The question was at which biaxial strain in the (0001) plane the volume per atom of Nb2CN (P-3m1) comes to 10.96 Å³, within 0.02 Å³. I answered it by calculations with PBEsol in VASP 6.6.1. Please keep in mind that the runs are restricted to -1, 0, +1 and +2 %.

A first run at 0 % gave a value of 10.67 Å³. It is known that stretching a crystal usually gives it more volume. As the value was too low, the next run used +2 %, and the result was 10.97 Å³. As this is within the tolerance, no further runs were needed. The search took two runs in total. Between the runs, exactly 10.96 Å³ would lie at about +1.93 %, by interpolation.